We look for the strain along [11-20] under uniaxial stress that gives YScIn2N4 (R-3m) a density of 7.041 g/cm³, within 0.007 g/cm³. Each run is a PBEsol calculation in VASP. Runs were possible at a fixed set of settings only. These were -4.5, -3, -1.5 and 0 %.

A first calculation at 0 % gives 6.896 g/cm³.

The search tries -1.5 % next and gets 6.945 g/cm³. The reason for this choice is simple. The value was too low, and stretching a crystal usually lowers its density.

Fitting a straight line to the last two runs gives about -4.4 %. So the next run is at -4.5 %. It gives 7.045 g/cm³.

The target is reached at -4.5 %, where the result is 7.045 g/cm³.